Screening of crystals that contain nitrogen for a target band gap

The 10 candidates are crystals that contain nitrogen, and the aim is a band gap of 4.145 eV within 0.200 eV. Calculations use HSE06+D3(BJ) in the unnamed code, one candidate per run. Structures were relaxed beforehand with PBEsol, not with the method used here.

Each candidate's mean atomic mass is known from the start. The values are as follows.

| candidate | structure | mean atomic mass (u) |
|---|---|---|
| AlN | zinc blende | 20.5 |
| AlN | P6_3/mmc | 20.5 |
| Sc3InN4 | C2/m | 38.2 |
| Ga3In2N5 | C2 | 50.9 |
| AlIn2N3 | Cmc2_1 | 49.8 |
| Ho3YN4 | Pm-3m | 80.0 |
| Lu3InN4 | C2/m | 87.0 |
| Mg4Si2GeSnN8 | P1 | 28.5 |
| LaHo3N4 | Pm-3m | 86.2 |
| YSc3InN5 | I4mm | 40.9 |

The choice was guided by earlier results for crystals that contain nitrogen: where the mean atomic mass is higher, the band gap is mostly smaller.

First candidate: Sc3InN4. Result: 2.061 eV.

The result is too low, so a crystal with a lower mean atomic mass is taken next: AlN (zinc blende), with 20.5 u. It gives 4.562 eV.

To bring the result down, Mg4Si2GeSnN8 is calculated next, with a higher mean atomic mass of 28.5 u. It gives 4.063 eV.

This crystal meets the target. The search was completed in three runs.